Search over the biaxial strain in the (001) plane for ZnCu2GeSe4 (I-42m), target minimum direct gap 0.482 eV, tolerance 0.006 eV. Method TASK, program GPAW. Geometries come from an earlier relaxation with r2SCAN. Only the following settings are open for runs: -2, -1, 0, +1 and +2 %.

At 0 % the first run gives 0.435 eV. Too low. One run does not show which way to go, so a second run at -1 %: 0.462 eV.

The last two runs, joined by a straight line, put the target near -1.7 %. At -2 %, the nearest setting, the result is 0.485 eV. That meets the target: at -2 %, 0.485 eV, after three runs.